Tuning the density of Ge2Sb2Te5 (Cm) by strain along [001] under uniaxial stress

The task is to determine the strain along [001] under uniaxial stress that brings the density of Ge2Sb2Te5 (Cm) to 6.33 g/cm³, allowing a deviation of 0.01 g/cm³. Each run is a PBEsol calculation in VASP. Consider only -2.4, -1.2, 0, +1.2 and +2.4 %, since runs at any other setting are not possible here.

The first run, at -2.4 %, gives 6.44 g/cm³. The value so far is too high. Since stretching a crystal usually lowers its density, the next setting is 0 %. It gives 6.33 g/cm³. Since this agrees with the target 6.33 g/cm³ within the tolerance, the search stops here.